Calculations with PBE+D4, performed in VASP, are used to determine the biaxial strain in the (0001) plane at which LiMg7 (P-6m2) attains a volume per atom of 22.050 Å³, within 0.020 Å³. The admissible settings for a run are limited to -1.5, -1, -0.5 and 0 %.

Starting at −1.5 %, the calculation gives 21.566 Å³. At this stage the result was too low. It is known that stretching a crystal usually gives it more volume. Accordingly, the search moved to −1 %, where the calculated value was 21.721 Å³. A linear estimate from the last two runs places the target near +0.06 %. The closest available setting is 0 %, which gives 22.054 Å³. This result lies within the tolerance, and the search ended.